# Matching a target minimum direct gap across crystals of three elements

This page follows a search among 12 crystals of three elements for a minimum direct gap of 0.603 eV, within 0.100 eV. Each candidate gets its own LMBJ calculation in VASP. We take the structures from an earlier relaxation with HSE06.

Below, each candidate comes with its known mean atomic mass.

| candidate | mean atomic mass (u) |
|---|---|
| KTaO3 (cubic perovskite) | 53.6 |
| AlAgSe2 (I-42d) | 73.2 |
| AlAgTe2 (I-42d) | 97.5 |
| AlCuS2 (I-42d) | 38.7 |
| Ge4Te3Se (Pm) | 94.0 |
| SrSnO3 (Imma) | 50.9 |
| PbTiO3 (P4mm) | 60.6 |
| SiGeO4 (I-4) | 27.5 |
| GeSnSe4 (I-4) | 84.5 |
| SrWO4 (I4_1/a) | 55.9 |
| HfTiO4 (I4_1md) | 48.4 |
| SrSnO3 (I4/mcm) | 50.9 |

Earlier results for crystals of three elements suggest a rule of thumb. If the mean atomic mass is higher, the minimum direct gap is mostly smaller, and this steers the search.

We begin with AlAgSe2 and obtain a minimum direct gap of 2.356 eV.

The result is too high. Next comes Ge4Te3Se, whose mean atomic mass is higher at 94.0 u, and it yields 0.541 eV.

This is the crystal we look for, and no further candidates are needed.